## Matching a target density within a set of crystals of space group Imm2 that contain carbon

Among 9 crystals of space group Imm2 that contain carbon, the goal is a density of 11.5 g/cm³, within 0.2 g/cm³. Candidates are calculated individually with PBE using Quantum ESPRESSO. As a guide, the mean atomic mass of all candidates is listed here.

| candidate | mean atomic mass (u) |
|---|---|
| Zr3HfC2N2 | 63.02 |
| GeSn3C2 | 75.46 |
| Hf2MoCN2 | 82.16 |
| ZrHf2CN2 | 81.37 |
| HfTaNb2MoC5 | 70.13 |
| Si4SnPbC4 | 48.63 |
| Ti2WMoCN | 66.92 |
| HfTa2V2C5 | 70.23 |
| HfNb2Mo2C5 | 61.63 |

For crystals of space group Imm2 that contain carbon, earlier results show that those with a higher mean atomic mass mostly have a higher density. That helps decide which candidate to try next.

For the first calculation I took Ti2WMoCN. The result is 8.8 g/cm³.

Since the result is too low, I moved to a crystal with a higher mean atomic mass, namely ZrHf2CN2 (81.37 u), which gives 11.1 g/cm³.

That falls short, so the next candidate is Hf2MoCN2, with a higher mean atomic mass of 82.16 u. Its result is 11.8 g/cm³.

After three runs, the search ends without a match. Going by the results so far and the rule that guided the search, the crystal we want should have a mean atomic mass between 81.37 u and 82.16 u, but none of the candidates left untried falls in that range. The closest result was that of Hf2MoCN2, at 11.8 g/cm³.